The task is to find the biaxial strain in the (0001) plane giving TiCo6Ge6 (P6/mmm) a volume per atom of 12.58 Å³, to within 0.04 Å³. Runs are done with MACE-MPA-0 in MACE. The available settings are limited to -4.5, -3, -1.5 and 0 %.

Run 1 at 0 % gives 13.14 Å³. So far the result is too high, and stretching a crystal usually gives it more volume. The search therefore moves to -3 %, giving 12.59 Å³. The target, 12.58 Å³, is met within tolerance. Search complete.